Matching a desired mean nearest-neighbour distance within a set of crystals that contain tantalum

We wish to identify which of 10 crystals that contain tantalum comes within 0.0200 Å of a mean nearest-neighbour distance of 2.2733 Å. Each candidate is calculated separately in Quantum ESPRESSO 7.5 with PBEsol. To guide the search we use the mean atomic mass, which is known for each candidate and shown in the following table.

| candidate | structure | mean atomic mass (u) |
|---|---|---|
| TaAlPt | half-Heusler | 134.34 |
| Ta2MoSi6 | C222 | 69.60 |
| YTaGe2O6 | Fm-3m | 51.11 |
| TaVS5 | C2/m | 56.03 |
| Ba2TaSnO6 | R-3m | 67.03 |
| Ta3CrC2 | P6_3/mmc | 103.14 |
| Li2TaNbO6 | R3 | 38.37 |
| YTaO4 | I-4m2 | 55.64 |
| HfTaC2 | P-6m2 | 95.87 |
| LiTaCu2S4 | P-42m | 55.40 |

To choose among the candidates, we can draw on earlier results for crystals that contain tantalum. In these, crystals with a higher mean atomic mass mostly have a larger mean nearest-neighbour distance.

A first calculation is made for TaAlPt. The result is 2.6023 Å.

The result lies above the target. We therefore turn to HfTaC2, which has a lower mean atomic mass of 95.87 u, and obtain 2.1612 Å.

A straight line through the last two results places the target at a mean atomic mass of about 105.65 u. Of the remaining candidates, Ta3CrC2 comes nearest, with 103.14 u, and it gives 2.2680 Å.

Its value matches the target of 2.2733 Å within the tolerance, so this crystal is the one we sought.